At which pressure does the mean nearest-neighbour distance of SrTiO3 (cubic perovskite) reach 2.108 Å, within 0.001 Å? Calculations with PBEsol in Quantum ESPRESSO are used to find out. Runs can be done only at 0, 2, 4 and 6 GPa, and at no other settings.

The first run, at 6 GPa, gives 2.087 Å. So far the result is too low, and pressure usually brings the atoms closer together. That points to 4 GPa, and the run there gives 2.093 Å.

By a linear estimate from the last two points, the target sits at about -1.0 GPa. The run at 0 GPa, the closest available, gives 2.108 Å. This result is within tolerance, and the search is done.